What we want is the biaxial strain in the (11-20) plane at which Al2GaAs3 (P3m1) has a c-axis lattice thermal conductivity at 300 K of 27.6 W/(m K), give or take 0.3 W/(m K). To find it, we run PBEsol calculations in GPAW 26.7.0. Before guessing, remember that the setting can only be 0, +0.8, +1.6 and +2.4 %, because those are the runs we are able to do.

First we try 0 %, which gives 29.0 W/(m K). Look at where we started: an end of the range, and the value was already too high. Only one direction is left, so we go to +1.6 %, which gives 26.2 W/(m K). A straight line through the last two runs hits the target at about +0.80 %. The nearest available setting is +0.8 %, and there we get 27.6 W/(m K). So we are within the tolerance of the target and can stop here.